Finding the share of Ge replaced by C for a target volume per atom in Si2GeSn (P31m)

The question is at which share of Ge replaced by C the volume per atom of Si2GeSn (P31m) reaches 19.038 Å³, within 0.300 Å³. Calculations with PBEsol in the unnamed plane-wave code answer it. The available settings are limited to 0, 33.3, 66.7 and 100 %.

A first calculation at 0 % yields 23.892 Å³.

With the starting setting at the edge of what is available and its result above the target, the search can only proceed in one direction. It moves to 33.3 %, where the calculation returns 21.396 Å³.

A straight line through the last two runs reaches the target at about 65 %. The nearest available setting is 66.7 %. It gives 19.134 Å³.

This is within the tolerance of the target. The search stops here.